The aim here is to find the biaxial strain in the (001) plane at which the density of Si2GeO6 (C2) reaches 2.936 g/cm³, within 0.010 g/cm³. This is done with calculations using rigid-ion Morse in LAMMPS 22 Jul 2025. Only a fixed set of settings is available for the runs, namely -1.5, 0, +1.5 and +3 %.

The value at 0 %, the first setting tried, is 3.018 g/cm³.

At this stage the value is too high. Since stretching a crystal usually lowers its density, the search moved to +1.5 %, and the calculation there gave 2.935 g/cm³. This result is close enough to the target of 2.936 g/cm³, and the search stops after two runs.